Which of the crystals of 5 elements has the wanted mean nearest-neighbour distance

Which of these 13 crystals of 5 elements has a mean nearest-neighbour distance of 3.286 Å, within 0.040 Å? I answered this with MACE-MPA-0 calculations in MACE, one candidate after another. The candidates and their mean atomic masses, which are already known:

| candidate | mean atomic mass (u) |
|---|---|
| Ba2LaCu2BiO7 (Pmm2) | 66.28 |
| Ba2Ca2ZnPd3O8 (P4/mmm) | 54.22 |
| Cs2AsPH4O8 (Pm) | 31.48 |
| ZrHfCo4SiGe3 (Amm2) | 75.14 |
| BaNaTiBiO6 (F-43m) | 51.32 |
| HfIn2Cu2SnO8 (Imm2) | 55.85 |
| Al2Ga2AsP2N (Cm) | 43.04 |
| ZrHfTa2NbC5 (Imm2) | 78.46 |
| ZrHfSiGeO8 (I-4m2) | 41.54 |
| RbKInCuCl6 (F-43m) | 51.56 |
| Al8SiCS2N4 (Amm2) | 23.51 |
| Ta4NbVC2N4 (P3m1) | 78.97 |
| In2Tl2IBr2Cl (P4mm) | 120.07 |

In earlier results for crystals of 5 elements, the mean atomic mass and the mean nearest-neighbour distance mostly rise together, with a higher mean atomic mass usually meaning a larger mean nearest-neighbour distance. This guides my choice.

The first candidate is Al2Ga2AsP2N, and its mean nearest-neighbour distance comes out as 2.137 Å.

The result is too low. Next is In2Tl2IBr2Cl, whose mean atomic mass is higher at 120.07 u, and it gives 3.265 Å.

That matches the target of 3.286 Å, so the search ends here after two runs.